The aim is to find, among 13 crystals of three elements, a crystal with a mean nearest-neighbour distance of 2.3877 Å, allowing 0.0500 Å. Calculations with PBE+D3(BJ) in CP2K are done for one candidate after another. The table below lists the mean atomic mass of each candidate, which is already known.

| candidate | mean atomic mass (u) |
|---|---|
| Ca2LiTl (Heusler) | 72.9 |
| Al2SeS (R3m) | 41.2 |
| Ca5Ge3H (I4/mcm) | 46.6 |
| AlGa3O6 (Cm) | 33.2 |
| AlGaO3 (R3c) | 28.9 |
| KHF2 (I4/mcm) | 19.5 |
| Al2SbAs (P3m1) | 62.7 |
| AlHO2 (Pmmn) | 15.0 |
| In4Sb3N (P3m1) | 104.8 |
| BiSbBr6 (C2) | 101.3 |
| NaLi3Cl4 (Pm-3m) | 23.2 |
| Al4Sb3As (Amm2) | 68.5 |
| In4As3P (I-42m) | 89.4 |

The choice of candidates is guided by earlier results for crystals of three elements, in which a higher mean atomic mass usually came with a larger mean nearest-neighbour distance.

A first calculation on AlGaO3 yields 1.8908 Å.

Since the value is too low, we move to a crystal with a higher mean atomic mass, namely Al2SbAs at 62.7 u. Its result is 2.5192 Å.

Fitting a straight line to the last two results places the target at a mean atomic mass of about 55.6 u. Among those left, Ca5Ge3H with 46.6 u comes closest, and the calculation returns 2.5626 Å.

For Ca5Ge3H, the value moved the wrong way despite its mean atomic mass, which shows that other factors play a part. The search goes on. Since the value is too high, we move to a crystal with a lower mean atomic mass, namely AlGa3O6 at 33.2 u. Its result is 1.8490 Å.

The last two results, joined by a straight line, point to a mean atomic mass of about 43.3 u. We take Al2SeS, whose mean atomic mass of 41.2 u is closest, and obtain 2.3837 Å.

The search thus ends with this crystal, which matches the target of 2.3877 Å within the tolerance. In total it took five runs.